This search looks for the share of Pb replaced by Ge that brings the maximum zone-centre vibration frequency of Mg2Pb (antifluorite) to 287.26 cm⁻¹ (tolerance 3.00 cm⁻¹). Calculations use PBEsol in VASP 6.6.1. The available settings are limited to 0, 25, 50, 75 and 100 %, and the answer must be sought among these.

We started at 0 % and got 271.71 cm⁻¹. Since the first run already used an extreme setting and its value was too low, the search can only move one way. 50 % is next and gives 306.01 cm⁻¹.

A straight line through the last two runs hits the target at about 23 %. The nearest available setting is 25 %, which gives 286.57 cm⁻¹. Close enough to 287.26 cm⁻¹, so we're done.